**Share of Al replaced by Sc and the density of AlAgO2 (R-3m)**

Calculations with PBEsol in VASP 6.6.1 are used to locate the share of Al replaced by Sc at which the density of AlAgO2 (R-3m) equals 5.67 g/cm³ to within 0.03 g/cm³. Runs are available only at 0, 33.3, 66.7 and 100 %.

At 33.3 %, the starting point, the result is 6.10 g/cm³.

The value exceeds the target. With a single point the direction is unknown, so the next run is at 100 %, giving 5.65 g/cm³. The search is complete after two runs, since this value is within the tolerance.